# Crystal selection by lattice thermal conductivity at 300 K among crystals of space group P-4m2

Objective: identify which of 9 crystals of space group P-4m2 has a lattice thermal conductivity at 300 K of 13.08 W/(m K), within 2.00 W/(m K). The lattice thermal conductivity at 300 K is calculated for one candidate at a time with r2SCAN in VASP 6.6.1. The mean atomic mass of each candidate is already known and is listed below.

```
candidate,mean atomic mass (u)
Al5GaP6,32.54
ZnHgS2,82.52
Al2CO,20.49
BeCdSe2,69.84
Al5GaSb6,77.93
Mg2SeS,39.91
MgCd3O4,53.19
MgZnTe2,86.22
Al5GaAs6,54.51
```

In earlier results for crystals of space group P-4m2, crystals with a higher mean atomic mass mostly had a lower lattice thermal conductivity at 300 K, and this is used to direct the search.

For Mg2SeS, the first crystal calculated, the lattice thermal conductivity at 300 K comes out as 20.83 W/(m K). Above target. Selecting a higher mean atomic mass: MgCd3O4, mean atomic mass 53.19 u, result 12.69 W/(m K). The value lies within the tolerance around the target of 13.08 W/(m K), so this crystal is the one sought.